Which of 9 crystals of space group I-4m2 has a longitudinal speed of sound of 4.99 km/s, within 0.10 km/s? To find out, we calculate the longitudinal speed of sound for one candidate after another with PET-MAD-S 1.6 in UPET 0.3.1. Earlier calculations already give the mean nearest-neighbour distance of each candidate, as listed in the table below.

| candidate | mean nearest-neighbour distance (Å) |
|---|---|
| V3W2C5 | 1.974 |
| KGaF4 | 1.945 |
| Mg3Hg2Se5 | 2.609 |
| Ga2CuSbS2 | 2.387 |
| AlIn2Sb3 | 2.756 |
| Zn5TeSe2S2 | 2.425 |
| Nb4CN2 | 2.177 |
| B3PN2 | 1.667 |
| AlCuPt2 | 2.640 |

Earlier results for crystals of space group I-4m2 show that those with a larger mean nearest-neighbour distance mostly have a lower longitudinal speed of sound, and this guides which candidate to try next. A first calculation for Zn5TeSe2S2 gives a longitudinal speed of sound of 4.56 km/s. Below target. A candidate with a smaller mean nearest-neighbour distance is taken: Ga2CuSbS2, mean nearest-neighbour distance = 2.387 Å, giving 4.69 km/s. Because the result is too low, we choose Nb4CN2 next, whose mean nearest-neighbour distance of 2.177 Å is smaller. Its value is 6.82 km/s. The search ends here without a match. Going by the results so far and the rule that guided the search, the crystal we are after should have a mean nearest-neighbour distance between 2.177 Å and 2.387 Å, but none of the candidates we have not yet tried falls in that range. The closest result came from Ga2CuSbS2, at 4.69 km/s.